Which of 13 crystals that contain copper has a longitudinal speed of sound of 4.93 km/s, to within 0.07 km/s? The longitudinal speed of sound is obtained candidate by candidate from MACE-MPA-0 calculations in MACE 0.3.16.

The following table gives the known mean atomic mass of every candidate.

```
candidate   structure  mean atomic mass (u)
AlNiCu2Ag          Pm                  64.1
AlCuO2           P3m1                  30.6
CaZnCu4         P-6m2                  59.9
BaSrCu2O4         P-1                  52.0
Cu2AgAuSn2       I4mm                 111.6
ZrHfCuP        P2_1/m                  91.1
Ba2ScCu3O7       Pmmm                  47.9
NiCu4Ag            Cm                  70.1
TaAlCoCu         P4mm                  82.6
TaCo2Cu          P3m1                  90.6
CdCu2SnO4       P-3m1                  52.8
ZrZnCu2Se4      I-42m                  74.9
MgCu5O6          P3m1                  36.5
```

For crystals that contain copper, previous results show a lower longitudinal speed of sound in most cases where the mean atomic mass is higher. This relation directs the search.

The search begins with ZrZnCu2Se4, whose longitudinal speed of sound comes out as 3.63 km/s.

The value lies below the target. The search therefore moves to MgCu5O6, with a lower mean atomic mass of 36.5 u, and obtains 5.44 km/s.

By a linear estimate, the target corresponds to a mean atomic mass of about 47.3 u. Ba2ScCu3O7, whose mean atomic mass of 47.9 u is nearest among the remaining candidates, yields 4.89 km/s.

This crystal is therefore the one sought, and the search ends.